We wanted to find the pressure at which the density of InPd2Ge (C222) came to 10.034 g/cm³, within 0.040 g/cm³, and answered this with r2SCAN calculations in VASP 6.6.1. Runs could be carried out only at 0, 2.5, 5, 7.5 and 10 GPa, so the search was restricted to these settings.

The search started with a run at 5 GPa, which gave 9.949 g/cm³. Given a value that was too low, and given that pressure raises the density, the search moved to 7.5 GPa. The calculation returned 10.130 g/cm³. The search stopped at the neighbouring settings 5 GPa and 7.5 GPa. Their results enclosed the target of 10.034 g/cm³, yet neither came within the tolerance. Of the two, 5 GPa came closer, giving 9.949 g/cm³. Interpolating in a straight line gave an estimate of about 6.2 GPa.